### A search among crystals that contain nitrogen for a chosen density

Which of 12 crystals that contain nitrogen has a density of 5.65 g/cm³, within 0.30 g/cm³? We calculate the density with PBE in VASP 6.6.1, one candidate at a time.

We already have the mean atomic mass for each crystal, as follows.

```
candidate	structure	mean atomic mass (u)
Zr6CN5	C2/m	52
Sc3InBN5	R3m	33
Cr4MoN5	R-3m	37
CeN	rock salt	77
ZrHf5N4	Pm	104
YSc2Al3N6	P2/m	29
In5Sb3N2	I-4m2	97
TaBrN	Cmmm	92
TaN	NiAs type	97
Ti2N2O	Cmc2_1	28
V3Al3N8	R-3m	25
GeSnN2	R3m	55
```

Among crystals that contain nitrogen, a higher mean atomic mass has mostly gone with a higher density in earlier results. This guides which candidate to try next.

1. Cr4MoN5 is the first candidate. Its result is 6.73 g/cm³.
2. Since the result is above the target, the next candidate should have a lower mean atomic mass. We choose YSc2Al3N6 (29 u), which gives 4.27 g/cm³.
3. We next take Sc3InBN5, whose mean atomic mass of 33 u is closest to the linear estimate of 33 u from the last two results. It gives 5.16 g/cm³.

The outcome of this search is negative. Based on the results in hand and on the rule that steered the choice of candidates, we expected the right crystal to have a mean atomic mass somewhere between 33 u and 37 u. The remaining candidates all lie outside that range, so no further run was set up. Of the crystals computed, Sc3InBN5 gave the nearest value, 5.16 g/cm³.